To find which of 11 films with (010) faces comes within 0.1 eV of an electron affinity of 2.9 eV, I ran LDA in Quantum ESPRESSO for one candidate at a time. Structure relaxation was done earlier, with PBE.

Earlier calculations already give the band gap of every candidate. They are listed below.

```
candidate        crystal structure                    film  band gap (eV)
Sc2AlIn2N5(010)               Imm2                   9.2 Å           0.96
Ta2O5(010)                       –  13 Å, O at the surface           0.88
Si4SO7(010)                      –   9 Å, S at the surface           0.91
SiO2(010)                        –   9 Å, O at the surface           1.58
Si4SeO7(010)                     –  9 Å, Se at the surface           0.58
ScAl2InO6(010)              P2_1/c                  10.3 Å           1.64
Ca2HF3(010)                      –   8 Å, H at the surface           2.86
CaF2(010)                        –   8 Å, F at the surface           5.48
Ca2ClF3(010)                     –  8 Å, Cl at the surface           3.11
ZrO2(010)                   P2_1/c                  10.5 Å           2.11
ZnCd2Te2S(010)                  Cm                   6.6 Å           1.49
```

Earlier results for films with (010) faces show that those with a larger band gap mostly have a smaller electron affinity. I used this to choose the candidates. I started with Sc2AlIn2N5(010). Its electron affinity comes out as 3.6 eV. Above the target. ScAl2InO6(010) has a larger band gap, 1.64 eV, and gives 4.8 eV. Contrary to expectation from band gap, the result for ScAl2InO6(010) lies further from the target. The search continues with another candidate. Since the value is too high, the next choice is Ca2ClF3(010), whose band gap is larger at 3.11 eV. The result is 3.9 eV. Since the value is too high, the next choice is CaF2(010), whose band gap is larger at 5.48 eV. The result is 2.8 eV. This crystal is the one being sought, so the search ends after four runs.